Searching among crystals of space group F-43m for a crystal with a set mean nearest-neighbour distance

I search 13 crystals of space group F-43m for a mean nearest-neighbour distance of 2.8763 Å, within 0.0300 Å, calculating each candidate in turn with vdW-DF-cx in SIESTA.

I start from the known mean atomic mass of the candidates, listed here.

```
candidate   mean atomic mass (u)
KSrHfBiO6                  61.02
Li2InRh                    57.90
Zn4SiSnO8                  38.31
Sc4ZnCdO8                  34.69
TiAl2Ru                    50.73
LiZrAlPd                   57.89
RbLaMgMoO6                 44.06
LiMgAuSn                   86.73
TaIrWMo                   163.24
HfAl2Ru                    83.38
Li2GaRh                    46.63
LiMgPtSn                   86.26
LiMgPdSn                   64.09
```

Among crystals of space group F-43m, a higher mean atomic mass has mostly gone with a larger mean nearest-neighbour distance in earlier results, and this guides my choice.

For TiAl2Ru, the first candidate, the mean nearest-neighbour distance comes out as 2.6544 Å.

That is too low, so I take a crystal with a higher mean atomic mass next: HfAl2Ru, whose mean atomic mass is 83.38 u. It gives 2.7326 Å.

Below the target. A crystal with a higher mean atomic mass comes next, LiMgAuSn with 86.73 u, giving 2.8913 Å.

This is the crystal I was looking for, so the search ends here.